### Finding the biaxial strain in the (001) plane at which MnCdPI (Cm) reaches a given mean nearest-neighbour distance

Which biaxial strain in the (001) plane gives MnCdPI (Cm) a mean nearest-neighbour distance of 2.5013 Å, within 0.0001 Å? Runs with PBEsol in VASP settle the question. Calculations are available only at the following settings: -1, 0, +1 and +2 %.

A first run is made at -1 %. It gives 2.5016 Å. A value that is too high at an extreme setting leaves one direction open. The search moves to 0 %, which gives 2.5013 Å. The result meets the target of 2.5013 Å within the tolerance, so no further run is needed. The search took two runs.